The task is to find the biaxial strain in the (0001) plane at which the mean nearest-neighbour distance of WMoTeS3 (P3m1) reaches 2.457 Å, within 0.001 Å. LDA calculations in GPAW 26.7.0 provide the answer. The available runs cover 0, +1, +2 and +3 % and no settings in between.

The search begins at 0 %, which gives 2.437 Å.

The current result is too low, and stretching a crystal usually moves its atoms apart. The search therefore tries +2 % next and obtains 2.450 Å.

A linear estimate from the last two results points to roughly +3.1 %, so the next run goes to +3 %, the closest available setting, and returns 2.457 Å.

This lies within the tolerance around the target of 2.457 Å, so the search stops after three runs.

For reference, the table lists each run described above in order of execution.

```
strain (%),mean nearest-neighbour distance (Å)
0,2.437
2,2.450
3,2.457
```